Among 10 crystals of four elements, a crystal is sought with a Young's modulus of 36.5 GPa, within a tolerance of 5.0 GPa. The Young's modulus of each candidate is calculated in turn with PET-OMat-S, using UPET.

For each candidate, the mean nearest-neighbour distance has been determined in earlier calculations. These values are collected below.

| candidate | mean nearest-neighbour distance (Å) |
|---|---|
| In2Co3Pd3Bi2 (Pmm2) | 2.56 |
| TaNbCN (P4/mmm) | 2.23 |
| Co2NiCu11Pt2 (I4/mmm) | 2.54 |
| Sc4AlInOs2 (Pmmm) | 2.85 |
| Zn5TeSeS3 (R3m) | 2.41 |
| In2CuAuSn4 (P-3m1) | 2.83 |
| Ge2PbTe2Se (Cm) | 2.77 |
| Cs3La2LuS6 (C2/m) | 2.97 |
| Ga5InSb3P3 (Cm) | 2.49 |
| Na3CaYS4 (P-43m) | 2.71 |

Previous results for crystals of four elements indicate that the Young's modulus is mostly lower where the mean nearest-neighbour distance is larger. This relation informs the selection.

The first candidate is Ga5InSb3P3, for which the Young's modulus comes out as 81.0 GPa. The result lies above the target. A candidate with a larger mean nearest-neighbour distance is therefore selected, namely In2Co3Pd3Bi2, at 2.56 Å, and its calculation yields 70.3 GPa. A straight line through the last two results places the target at a mean nearest-neighbour distance of about 2.78 Å. Of the remaining candidates, Ge2PbTe2Se comes closest, with 2.77 Å, and gives 38.6 GPa. This crystal is therefore the one sought, and the search ends.